This section finds, by HSE12s calculations in the unnamed code, the pressure at which the volume per atom of NbS (NiAs type) comes within 0.030 Å³ of 14.750 Å³. Calculations are available only at 0, 2.5, 5 and 7.5 GPa.

At 0 GPa, the calculation yields 15.199 Å³.

The result is too high. The next setting, 5 GPa, was taken on the side indicated by the fact that pressure lowers the volume per atom. It gave 14.845 Å³.

A straight line through the last two results puts the target near 6.3 GPa. At 7.5 GPa, the nearest setting available, the value is 14.684 Å³.

The target 14.750 Å³ lies between the results for 5 GPa and 7.5 GPa, which are adjacent settings. Neither is within the tolerance. Of the two, 7.5 GPa is closer (14.684 Å³). A straight line between them gives about 6.5 GPa for the target.